For IrSi (Pnma), the pressure giving a volume per atom of 13.584 Å³, within 0.030 Å³, is located through r2SCAN calculations in GPAW. The available settings are limited to 0, 2.5, 5, 7.5 and 10 GPa. No other values can be run.

A first calculation at 0 GPa yields 14.171 Å³. The current value is too high, and pressure lowers the volume per atom. The search therefore moves to 2.5 GPa. The result there is 14.013 Å³. From a straight line through the last two points, the target lies near 9.3 GPa. At 10 GPa, the nearest setting, the result is 13.589 Å³. The result lies within the tolerance, and no further runs are needed.